Among 10 crystals of space group Cm, the one with an effective hole mass of 0.241 mₑ, within 0.050 mₑ, was sought by calculating one candidate after another with rev-vdW-DF2 in VASP 6.6.1.

Earlier calculations give the band gap of every candidate, and these values are collected in the following table.

<table>
<tr><th>candidate</th><th>band gap (eV)</th></tr>
<tr><td>In2SeS</td><td>0.78</td></tr>
<tr><td>GaIn7S8</td><td>0.59</td></tr>
<tr><td>Sb4Te2Se3S</td><td>0.40</td></tr>
<tr><td>MgGeO2</td><td>1.43</td></tr>
<tr><td>Ge6Sn2SeS7</td><td>0.92</td></tr>
<tr><td>W3Te5S</td><td>0.82</td></tr>
<tr><td>Al6Se5S</td><td>1.19</td></tr>
<tr><td>CdSnI3Br</td><td>1.61</td></tr>
<tr><td>AlB3P2N2</td><td>0.84</td></tr>
<tr><td>WMoTe4</td><td>0.81</td></tr>
</table>

Among crystals of space group Cm, a larger band gap has mostly gone along with a larger effective hole mass in earlier results, which served as a guide in this search.

1. W3Te5S is taken first, and its effective hole mass comes to 1.341 mₑ.
2. To bring the value down, the search moves to a smaller band gap and takes Sb4Te2Se3S (0.40 eV), which gives 0.205 mₑ.

The value is close enough to 0.241 mₑ to identify this crystal as the one sought, after two runs.